## Adjustment of pressure to reach a set lattice parameter a for Al2In2BN5 (R3m)

The aim was to find the pressure at which the lattice parameter a of Al2In2BN5 (R3m) reached 3.16 Å, within 0.01 Å. This was determined by calculations with PBE in VASP. The available settings were limited to 0, 3, 6 and 12 GPa, and no runs were made at other values.

At 0 GPa, the starting point, the result was 3.20 Å.

It was known that pressure usually shortens the lattice parameters. As the value was too high, 3 GPa was chosen next, and it gave 3.18 Å.

A straight line through the last two runs reached the target at about 6.0 GPa. The nearest available setting, 6 GPa, gave 3.16 Å.

This met the tolerance, and the search stopped after three runs.